We search among 13 crystals of four elements for one whose formation energy equals −2.770 eV/atom to within 0.100 eV/atom. Each candidate is calculated in turn, using SevenNet-l3i5 in SevenNet. Before the search begins, it helps to recall the mean nearest-neighbour distance of each candidate, which earlier calculations have already provided. These values are given in the following table.

| candidate | structure | mean nearest-neighbour distance (Å) |
|---|---|---|
| ZnCd5Se3S3 | P3m1 | 2.57 |
| Zn3CdSe2S2 | P3m1 | 2.44 |
| Zr3HfNbN5 | Imm2 | 2.26 |
| Zn3AuSbO6 | R-3c | 1.99 |
| LaAlGa2S6 | P4/mmm | 2.58 |
| Co2Ni2Cu3Pd | Pmm2 | 2.49 |
| HfNbCN | P3m1 | 2.26 |
| Sc4AlGa3O12 | R3 | 1.99 |
| GaNiCuAu | F-43m | 2.62 |
| Li2Pd3TeO8 | R-3m | 1.99 |
| CsAlSiO4 | Pnc2 | 1.84 |
| Ca2ZrHfO6 | I4/m | 2.16 |
| TaWSiC | R3m | 2.28 |

Among crystals of four elements, a larger mean nearest-neighbour distance has mostly gone together with a higher formation energy in earlier results, and the search uses this to decide which candidate to try.

The search begins with Zn3CdSe2S2, which yields −0.694 eV/atom.

Being above the target, the result points toward a smaller mean nearest-neighbour distance, so we calculate Zn3AuSbO6 (1.99 Å) and find −0.978 eV/atom.

Because the last value is too high, the next candidate should have a smaller mean nearest-neighbour distance. CsAlSiO4, at 1.84 Å, is chosen and yields −2.712 eV/atom.

This is within the tolerance around the target of −2.770 eV/atom, so the crystal sought has been found.